Finding the pressure that gives PbTiO3 (P4mm) a chosen minimum direct gap

Here we search for the pressure that brings the minimum direct gap of PbTiO3 (P4mm) to 1.521 eV, to within 0.020 eV. Each trial is a calculation with LDA in SIESTA 5.4.2. Only 0, 5, 10 and 15 GPa are available as settings for the runs, and any answer must be chosen from among them.

The first run is made at 0 GPa and gives a value of 1.771 eV. Since the first run sat at the edge of the available settings and its value was too high, all remaining candidates lie on one side. Of these, 10 GPa comes next, and it gives 1.511 eV. The result lies within the tolerance, which means the search is finished. Reaching 1.521 eV took two runs. By interpolating between our results, we find that exactly 1.521 eV corresponds to about 9.62 GPa.